Using PET-MAD-S 1.6 in UPET, the bulk modulus was calculated for one candidate at a time, to find which of 14 crystals of space group Cm that contain tin reaches 78.43 GPa, within 2.00 GPa.

Previous calculations already provide the formation energy for all candidates. They are collected in the table.

```
candidate    formation energy (eV/atom)
PtSnTe2S2                        -0.354
CuAgSnSe3                        -0.313
Si2Sn                             0.133
Si3Ge5Sn4                         0.079
Sn2Bi2Te5                        -0.250
GaGeSn2                           0.188
Ge2SnTe2S                        -0.154
Ge2Sn3C                           0.424
Si7Ge3Sn2                         0.109
Ge2Sn2Te3Se                      -0.175
Ge3Sn5C2                          0.560
SiGe2Sn3                          0.086
Si12Ge3Sn                         0.038
Sc2Sn2Te5                        -0.872
```

Earlier data on crystals of space group Cm that contain tin point the way here. Those with a higher formation energy mostly show a higher bulk modulus.

1. Starting with Sc2Sn2Te5, the calculated bulk modulus is 36.43 GPa.
2. The value falls short, which points to a crystal with a higher formation energy. Next is Si12Ge3Sn (0.038 eV/atom), giving 79.61 GPa.

The search is finished: this is the crystal that was sought, found after two runs.